A search of crystals of three elements for a given minimum direct gap

Out of 11 crystals of three elements, I looked for one with a minimum direct gap of 0.9 eV, within 0.1 eV. Each candidate was calculated in turn using LDA in GPAW. The geometries come from an earlier relaxation with PBE+D3(BJ).

The following table lists the known mean atomic mass of each candidate.

```
candidate	mean atomic mass (u)
Hf4SeS7 (Pm)	85
Hf3SeS5 (P3m1)	86
LiH2N (P4_2/ncm)	6
In6Se5S (Cm)	93
TiSn2S6 (P-3m1)	53
Ag4I3Cl (P3m1)	106
HfSO (P-4m2)	76
WTeS (P6_3mc)	114
Pd3P2S8 (P-3m1)	49
Sn3Se5S (P3m1)	87
PbBi4Te7 (P-3m1)	161
```

Previous results indicate that, for crystals of three elements, those with a higher mean atomic mass tend to have a smaller minimum direct gap. I used this to select the candidates. First, HfSO was calculated, and the result is 1.6 eV. The value is above the target, so the next candidate has a higher mean atomic mass. This is Ag4I3Cl (106 u), which gives 0.9 eV. Since this is within the tolerance, the search ended here with the crystal that was being looked for, having needed two runs.